A crystal with a substitution energy of 0.5 eV, within a tolerance of 0.1 eV, is sought among 13 tin-doped crystals. Calculations are performed one crystal at a time, with PET-OMat-S in UPET. The following values of change in volume per atom were taken from earlier calculations on the candidates.

```
candidate   crystal structure                                                                 defect  change in volume (%)
Al5BiSb4                I-4m2                                             Sn-doped, cell of 50 atoms                −0.284
Ga3In5Ir4               P-43m                                             Sn-doped, cell of 24 atoms                 1.321
MnZnS2                   P3m1                                             Sn-doped, cell of 36 atoms                 1.953
Zr2Ti3N5                 R-3m                                             Sn-doped, cell of 40 atoms                 1.749
In6Sb2As3P               P3m1                                             Sn-doped, cell of 36 atoms                 0.476
ZrTiPt2Si2             Pmn2_1                                             Sn-doped, cell of 24 atoms                 2.914
Al3Sb2P                  Imm2                                             Sn-doped, cell of 30 atoms                 1.670
Al3InAs2P2                 Pm    Sn-doped, +2.4% biaxial strain in the (001) plane, cell of 32 atoms                 0.925
Na3SbO4                 P-43n                                             Sn-doped, cell of 32 atoms                 0.625
InSb                     Cmcm                                             Sn-doped, cell of 24 atoms                −0.357
AlGa3O6                    Cm                                             Sn-doped, cell of 30 atoms                 2.866
Ga2In5P7                 Imm2                                             Sn-doped, cell of 28 atoms                 0.447
GaN                    Cmc2_1  Sn-doped, −1.2% biaxial strain in the (11-20) plane, cell of 32 atoms                 1.127
```

The choice of candidates is guided by earlier results for tin-doped crystals, in which a larger change in volume per atom mostly goes with a higher substitution energy.

Starting with Sn-doped InSb, a value of 0.1 eV was obtained.

Being below the target, the result points to a larger change in volume per atom. For Sn-doped Al5BiSb4 (change in volume per atom −0.284 %), the calculation gave 0.3 eV.

To bring the value up, the next pick had a larger change in volume per atom. It was Sn-doped Ga2In5P7, whose change in volume per atom was 0.447 %, and the result was 0.7 eV.

The search was ended without a match. On the basis of the results so far and the rule that guided the search, the wanted crystal is expected to have a change in volume per atom between −0.284 % and 0.447 %, but none of the untried candidates falls in that range. The closest result was obtained for Sn-doped Ga2In5P7, at 0.7 eV.